Goal: find which of 10 crystals of three elements comes to a minimum direct gap of 4.759 eV, within 0.200 eV. I ran r2SCAN-L in VASP 6.6.1, one candidate after another. From earlier calculations I have the formation energy for every candidate:

| candidate | structure | formation energy (eV/atom) |
|---|---|---|
| Ca2MgSe3 | Cc | -1.724 |
| MgHgS2 | I-42d | -0.874 |
| ZrGaAu | half-Heusler | -0.528 |
| CaHfF6 | Fm-3m | -4.011 |
| Al2GaAs3 | P3m1 | -0.543 |
| Li3VO4 | I-42m | -2.507 |
| CaTiF6 | Fm-3m | -3.756 |
| CaZrF6 | Fm-3m | -3.946 |
| BaSbH | R3m | -0.736 |
| B5As4P | R3m | -0.134 |

Earlier results for crystals of three elements show that those with a higher formation energy mostly have a smaller minimum direct gap. I used this to guide the choice.

The search starts at BaSbH, whose minimum direct gap is 1.228 eV. Below the target, so I went to a lower formation energy. CaTiF6 (-3.756 eV/atom) gives 4.836 eV. That matches the target of 4.759 eV within the tolerance, so this crystal is the one, found after two runs.